Task: find the biaxial strain in the (0001) plane at which the mean nearest-neighbour distance of Al2In2AsP3 (R3m) reaches 2.430 Å, within 0.001 Å. Calculations with PBE in VASP answer this. Runs are possible only at -3.6, -2.4, -1.2 and 0 %.

At −2.4 %, the first result is 2.420 Å.
Because stretching a crystal usually moves its atoms apart, a value that is too low calls for a move toward −1.2 %. There the result is 2.430 Å.
This lies within the tolerance. Done in two runs.